This section shows how the pressure needed for a change in volume per atom of −1.81 % in Ge2Pb3Se5 (R-3m) can be found by calculation. We accept a deviation of 0.10 % and use PBE in CP2K. It should be kept in mind that runs are possible at 0.5, 1, 1.5 and 2 GPa and at no other settings.

To begin with, we try 0.5 GPa, and the result is −0.96 %. Since the first run sat at the edge of the available settings and its value was too high, the remaining settings all lie on one side. Of these, 1.5 GPa is tried next and gives −2.75 %. A linear estimate from the last two runs places the target near 0.97 GPa. The closest setting we can use is 1 GPa, and there the result is −1.88 %. The result meets the target of −1.81 % within the tolerance, and no further runs are needed.